I want to find, among 15 crystals that contain arsenic, one with a transverse speed of sound of 2.131 km/s, within 0.080 km/s. I compute the candidates one after another with PBEsol in VASP 6.6.1.

For every candidate I already have the mean atomic mass:

```
candidate    structure  mean atomic mass (u)
Ga2AsCl         Pmn2_1                    62
Al7Sb2As2P3        R3m                    48
Al2GaAs2P         P3m1                    51
RuSbAs          Pmn2_1                    99
Al2AsP            P3m1                    40
GaIn3As3P          R3m                    84
Mg6AsP3           R-3m                    31
In3SbAsP            Pm                    95
GaIn5SbAs5        P3m1                    95
GaInAs2            R3m                    84
Mg6As3P           R-3m                    40
RbPb2AsBr2       P-6m2                   122
CuAsN2           I-42d                    42
Li4MgZn3As4      P-43m                    46
Al4As3P             Pm                    45
```

Among crystals that contain arsenic, a higher mean atomic mass has mostly gone with a lower transverse speed of sound in earlier results. I let this guide my choice. For the first candidate, Al7Sb2As2P3, the result is 3.317 km/s. The value is above the target. I move to In3SbAsP, whose mean atomic mass is higher (95 u), and obtain 2.157 km/s. With this crystal the target is met, and I end the search after two runs.